### Finding the biaxial strain in the (110) plane that gives GaInN2 (P-4m2) its desired band gap

At which biaxial strain in the (110) plane does the band gap of GaInN2 (P-4m2) reach 0.195 eV, within 0.001 eV? Calculations with PBE in VASP are used to answer this question. Calculations are available only at the following settings: -2, -1, 0 and +2 %.

At 0 %, the starting point, the calculation returns 0.187 eV. The value falls short of the target. Since one point alone gives no direction, a further run follows at +2 %, yielding 0.000 eV. The change was in the wrong direction, and the next calculation is placed on the other side, at -2 %. The result is 0.195 eV. That is close enough to the target of 0.195 eV, so the search stops after three runs.

Taken together, the runs described above are set out in the table that follows, in chronological order.

| strain (%) | band gap (eV) |
|---|---|
| 0 | 0.187 |
| 2 | 0.000 |
| -2 | 0.195 |